The exercise asked which of 12 crystals of space group Cm that contain oxygen had a band gap of 3.86 eV, within 0.10 eV. The band gap was calculated with PBE in CP2K, one candidate at a time. The formation energy of each candidate was already known from earlier calculations and is listed below.

| candidate | formation energy (eV/atom) |
|---|---|
| LaY2ScO6 | −3.4203 |
| Mn2ZnCd3O6 | −1.2161 |
| ZrHfGe2O8 | −2.4465 |
| CaZn3O4 | −1.7285 |
| HfCdO3 | −2.4694 |
| TaBi2PO8 | −1.7350 |
| Ba3Ti2SnO9 | −2.7500 |
| ScAlO3 | −3.1435 |
| Zn2Al2GaInO8 | −2.0187 |
| TiVO4 | −2.6827 |
| HfGe2SnO8 | −1.9242 |
| MgZnGe2O6 | −1.7445 |

For crystals of space group Cm that contain oxygen, earlier results indicated that a higher formation energy mostly went with a smaller band gap. We used this to choose among the candidates.

Starting with HfCdO3, we found a band gap of 2.06 eV.

Since the value was below the target, the search moved to a lower formation energy with ScAlO3, at −3.1435 eV/atom, which gave 3.88 eV.

The value was close enough to 3.86 eV, and the search stopped with this crystal.